### The biaxial strain in the (110) plane at which GaAs (zinc blende) has the wanted mean nearest-neighbour distance

Which biaxial strain in the (110) plane puts the mean nearest-neighbour distance of GaAs (zinc blende) at 2.450 Å, within 0.002 Å? Calculations with PBEsol in VASP settle it. Runs are only available at -2, -1, 0, +1 and +2 %.

The first run, at +1 %, gives 2.458 Å. So far the result is too high. Because stretching a crystal usually moves its atoms apart, the setting moves to 0 %, which gives 2.451 Å. This is within the tolerance, and the search is done.